We look for a Grüneisen parameter of 1.547, within 0.030, among 9 crystals that contain selenium. The Grüneisen parameter is calculated with PET-OMAD-S in UPET, one candidate at a time.

Here is the shear modulus of each candidate, as found in earlier calculations.

\begin{tabular}{lrr}
\hline
candidate & structure & shear modulus (GPa) \\
\hline
CsLiSe & P4/nmm & 13.8 \\
Ca4Se3S & Pm-3m & 34.4 \\
Cu3AsSe4 & P-43m & 18.4 \\
Mg4Se3S & Pm-3m & 44.2 \\
Sr4Se3S & Pm-3m & 28.6 \\
Ca3PbSe4 & Pm-3m & 29.1 \\
MgZnSe2 & P3m1 & 17.7 \\
SrSe & rock salt & 26.7 \\
Ba4Se3S & Pm-3m & 21.2 \\
\hline
\end{tabular}

To choose, we use what earlier results show for crystals that contain selenium. Those with a higher shear modulus mostly have a larger Grüneisen parameter as well. The first candidate is Ca4Se3S. Its Grüneisen parameter comes out as 1.583. The result is too high. We move to a lower shear modulus and take Ca3PbSe4 (29.1 GPa). It gives 1.567. That is close enough to 1.547. This crystal is the one we wanted.